## Finding the thickness of a film with (010) faces that gives KSeCN (Pbcm) a chosen mean nearest-neighbour distance

At what thickness of a film with (010) faces does the mean nearest-neighbour distance of KSeCN (Pbcm) reach 1.7663 Å, to within 0.0020 Å? We answer this with calculations using r2SCAN in VASP 6.6.1. Only the settings 6.7, 10, 13.4 and 16.7 Å are open to calculation, and no values in between can be tried.

Our first calculation is made at 6.7 Å. It gives 1.7304 Å. An extreme setting was used first, and it produced a value below what we want. The search can only go one way from there. The next run, with 13.4 Å, gives 1.7604 Å. We moved in the right direction, but too little. The next run, further on at 16.7 Å, gives 1.7659 Å. This result lies within the tolerance, which completes the search.